The question for W4Te3Se5 (P3m1) is this: at which biaxial strain in the (0001) plane does its band gap come to 0.28 eV, within 0.01 eV? Calculations with LDA in PySCF will tell us. All crystal structures had first been relaxed with PBE+D3(BJ), and the calculations were then carried out on those structures. We should keep in mind that runs are possible only at -1.5, -0.75, 0 and +1.5 %.

The first run, at 0 %, gives 0.16 eV. We are below the target and need a second point to see which way to go. At +1.5 % the calculation gives 0.00 eV. That step moved away from the target, so the next run is at -0.75 %, on the other side, and it yields 0.25 eV. That step moved the right way yet fell short, so the next run is at -1.5 %, further along, and it yields 0.28 eV. Since this is within the tolerance of the target, the search ends at this point.